This section looks at the strain normal to the plane of WMoN2 (P-3m1). We look for the biaxial strain in the (0001) plane where it equals 0.3 %, within 0.1 %. All runs use PBEsol in Quantum ESPRESSO. The runs are limited to -1, -0.5, +0.5 and +1 %.

At +1 %, the first run gives -0.6 %. The result was too low, so the setting had to change. From physics, a crystal that is stretched in a plane usually gets thinner across it. This points to -0.5 %, which gave 0.3 %. So the target of 0.3 % is met within the tolerance. It took two runs.